### Finding a wanted bulk modulus among crystals that contain aluminium

Target: a bulk modulus of 66.93 GPa, within 5.00 GPa. Candidates: 15 crystals that contain aluminium. Each is calculated with PET-MAD-S 1.6 in UPET 0.3.1, one at a time. The table below lists the formation energy of each candidate from earlier calculations.

| candidate | formation energy (eV/atom) |
|---|---|
| Al4Sb2AsP (Pm) | −0.43 |
| Al3SbPN (P3m1) | −0.38 |
| YSc4AlN6 (P2/m) | −1.95 |
| Al3InSbP3 (Pmm2) | −0.48 |
| Zr4Al2SbP (Pm) | −0.81 |
| Al5Ga2InSb2As6 (Pm) | −0.44 |
| Al2Ga3InN6 (P3m1) | −0.85 |
| ScAlN2 (R-3m) | −1.80 |
| AlIn4As5 (R3m) | −0.41 |
| Al2PN (Pmc2_1) | −0.96 |
| ScAl3Ga4P8 (Fmm2) | −0.65 |
| Al3InSb2AsP (Pmm2) | −0.37 |
| Al6P5N (P31m) | −0.78 |
| Al5B2As5P2 (R3m) | −0.34 |
| Al6In2As5N3 (Pm) | −0.55 |

The choice is guided by earlier results for crystals that contain aluminium. In these, the bulk modulus is mostly lower where the formation energy is higher.

The first candidate is Al4Sb2AsP. Its bulk modulus comes out at 60.32 GPa. This is too low. A crystal with a lower formation energy is next: Al3InSbP3, with −0.48 eV/atom. It gives 67.17 GPa. This is the crystal sought. The search ends after two runs.